Calculations with PBE in GPAW were used to find the share of Sb replaced by As at which the formation energy of Al2Ga2InSb5 (Cm) came to -0.2367 eV/atom, to within 0.0200 eV/atom. Runs were available for 0, 20, 60, 80 and 100 %, and only for these.

Starting at 80 %, the calculation returned -0.3186 eV/atom. The first value fell short of the target, and a second run at 100 % was needed to find the direction. It gave -0.3738 eV/atom.

The straight line through the last two points crossed the target at about 50 %. At 60 %, the nearest setting, the result was -0.2750 eV/atom. A further step in the same direction, to 20 %, gave -0.1859 eV/atom. Between the neighbouring settings 20 % and 60 %, the results bracketed the target of -0.2367 eV/atom, yet neither lay within the tolerance. The nearer of the two was 60 %, at -0.2750 eV/atom. Interpolating in a straight line gave about 43 % for the target.